## Al2AsN (Cm): adjusting the thickness of a film with (010) faces to reach a set electron affinity

Problem: at which thickness of a film with (010) faces does the electron affinity of Al2AsN (Cm) reach 3.44 eV, within 0.03 eV? We answer this with r2SCAN calculations in VASP. Calculations are available only at the following settings: 3.6, 5.4, 7.1 and 8.9 Å.

The first run, at 7.1 Å, gives 3.69 eV. One run cannot show whether to increase or decrease the setting, and the value is too high. At 3.6 Å we obtain 3.06 eV. With the target between the values for 3.6 Å and 7.1 Å, we choose 5.4 Å in between and find 3.43 eV. With this result inside the tolerance, the search ends after three runs.